Searching over the strain along [110] under uniaxial stress for a target density in ZrHfO4 (P-4m2)

This section shows how the strain along [110] under uniaxial stress needed for a density of 8.512 g/cm³ in ZrHfO4 (P-4m2) can be found by calculation. We accept a deviation of 0.008 g/cm³ and use PBEsol in VASP 6.6.1. The available settings are limited to -1.6, -0.8, 0, +0.8 and +1.6 %, and the answer must be sought among these.

At 0 %, the calculated value is 8.440 g/cm³. The value so far is too low. We know that stretching a crystal usually lowers its density, so the next setting to try is -0.8 %. It gives 8.479 g/cm³. A straight line through the last two results reaches the target at about -1.48 %. The nearest available setting is -1.6 %, which gives 8.516 g/cm³. This lies within the tolerance, and we stop the search at this point.